Runs with MACE-MPA-0 in MACE 0.3.16 are used to find the biaxial strain in the (001) plane that brings the volume per atom of InNi6As (P4/mmm) to 12.25 Å³, within 0.01 Å³. The choice is limited to -1.5, -1, -0.5 and 0 %, since runs are possible only there.

A first run at 0 % yields 12.30 Å³. So far the result is too high, and stretching a crystal usually gives it more volume. The search therefore continues with -0.5 %, giving 12.25 Å³. The result is within the tolerance, and no further run is needed.